# Determination of the thickness of a film with (001) faces at which SrSi2 (P4_132) attains a specified work function

Calculations with r2SCAN in VASP are carried out at several values of the thickness of a film with (001) faces until the work function of SrSi2 (P4_132) lies within 0.010 eV of 3.400 eV. Results can be obtained at 4.9, 6.5, 8.1 and 9.7 Å and at no other setting.

Starting at 9.7 Å, one obtains 3.580 eV. At the extreme setting used first, the value was too high. This leaves only the settings on one side to be tried. The run at 8.1 Å gives 3.579 eV. The last step went the right way but not far enough, so the next run is at 6.5 Å, further on. It gives 3.394 eV. The result meets the target within the tolerance, and the search stops here, after three runs.